At which pressure the lattice parameter c of ZrTiPb2O6 (P4/mmm) comes to 8.07 Å, within 0.01 Å, is settled here by calculations with MACE-MPA-0 in MACE 0.3.16. Within this work, runs are possible at 0, 2.5, 5 and 7.5 GPa and at no other settings.

With 0 GPa as the first setting, the result is 8.14 Å. It is known that pressure usually shortens the lattice parameters. With the present value too high, the next run therefore uses 5 GPa, which yields 8.06 Å. With this value inside the tolerance, the search is complete after two runs.